At which share of Zr replaced by Ti does the lattice parameter c of ZrZnN2 (P3m1) come to 5.174 Å, within 0.003 Å? This question is answered here with PBEsol calculations in the unnamed code. Only the settings 0, 33.3, 66.7 and 100 % were available for the runs.

I started with a run at 33.3 %, which gives 5.219 Å. As the value so far is too high and one run gives no direction, a second calculation at 66.7 % was carried out, with the result 5.191 Å. The last two runs give a straight line that meets the target at roughly 87 %, and the run at the closest available setting, 100 %, gives 5.175 Å. As this falls within the allowed deviation from 5.174 Å, the search stopped here, having taken three runs in total.